The task is to find a crystal with a band gap of 0.788 eV among 10 crystals of space group P3m1 that contain selenium. A result within 0.060 eV counts. We run PBEsol in Quantum ESPRESSO 7.5, one candidate at a time. Keep in mind where the structures come from. They were relaxed earlier with PBE.

Each candidate's mean atomic mass is known in advance. The table gives it:

```
candidate,mean atomic mass (u)
MgHg3Se2S2,106.0
CdHgTeSe,129.9
MgZnSe2,61.9
Mg6Se5S,47.7
MgCu3Se2S2,54.6
ZnBe2Cd3Se5S,70.6
Cd3Hg3Se5S,113.8
ZnCdSe2,83.9
Hg6Se5S,135.9
MgZn5Cd2Se8,75.5
```

We can use a trend seen in crystals of space group P3m1 that contain selenium. Those with a higher mean atomic mass mostly have a smaller band gap. We start with Cd3Hg3Se5S. The result is 0.000 eV. Since the value is too low, a crystal with a lower mean atomic mass is chosen next. This is ZnCdSe2, with 83.9 u, and it gives 0.493 eV. A linear estimate from the last two results points to a mean atomic mass near 66.0 u. The closest remaining candidate is MgZnSe2, with 61.9 u. Its result is 1.435 eV. Fit a straight line to the last two points. The target falls at a mean atomic mass of roughly 77.0 u. We pick MgZn5Cd2Se8 (75.5 u), the nearest one left. We get 0.748 eV. That is our crystal. In total we made four runs.